Finding the strain along [0001] under uniaxial stress that gives YAlO3 (R32) a chosen volume per atom

Calculations with PBEsol in Quantum ESPRESSO are used to find at which strain along [0001] under uniaxial stress the volume per atom of YAlO3 (R32) equals 11.11 Å³, within 0.01 Å³. Calculations are available only at -3, -2, -1 and 0 %.

At 0 %, the first calculation gives 11.28 Å³.

The value found up to this point is too high. Stretching a crystal usually gives it more volume, so the search moves to -2 %, where the result is 11.17 Å³.

The last two runs, joined by a straight line, point to about -3.1 %. The nearest setting on offer is -3 %. It gives 11.11 Å³.

That is close enough to the target of 11.11 Å³, and the search stops here.